Target: a width of the top valence band of 1.14 eV, within 0.05 eV. Candidates: 8 crystals of three elements. Each is calculated with LDA in the unnamed plane-wave code, one at a time.

The shortest interatomic distance of each candidate is known from earlier calculations:

| candidate | shortest distance (Å) |
|---|---|
| GaCuSe2 (chalcopyrite) | 2.35 |
| BaTiO3 (cubic perovskite) | 1.97 |
| ZnGeP2 (chalcopyrite) | 2.32 |
| KTaO3 (cubic perovskite) | 1.98 |
| CsPbCl3 (cubic perovskite) | 2.76 |
| CsPbBr3 (cubic perovskite) | 2.88 |
| ZnSiP2 (chalcopyrite) | 2.24 |
| SrTiO3 (cubic perovskite) | 1.93 |

In earlier results for crystals of three elements, shortest interatomic distance and width of the top valence band mostly rise together. We pick candidates with this in mind. First candidate: CsPbBr3. Result: 2.37 eV. To bring the value down, a crystal with a smaller shortest interatomic distance is chosen. This is ZnSiP2 (2.24 Å), which gives 1.35 eV. This is too high. A crystal with a smaller shortest interatomic distance is next: KTaO3, with 1.98 Å. It gives 1.11 eV. This is the crystal sought. The search ends after three runs.